Calculations with rev-vdW-DF2 in VASP 6.6.1 are used to find the strain along [100] under uniaxial stress at which W3MoTe6S2 (Pm) has a volume per atom of 24.07 Å³. A deviation of up to 0.01 Å³ is accepted. Runs can only be done at -3.6, -2.4, -1.2 and 0 %.

The search starts at 0 %. The result is 24.29 Å³. So far the result is too high. It is known that stretching a crystal usually gives it more volume. This points to −1.2 % as the next setting, which gives 24.22 Å³. A straight line through the last two runs reaches the target at about −3.8 %. The nearest available setting is −3.6 %, which gives 24.07 Å³. This result is close enough to the target, so no further run is needed.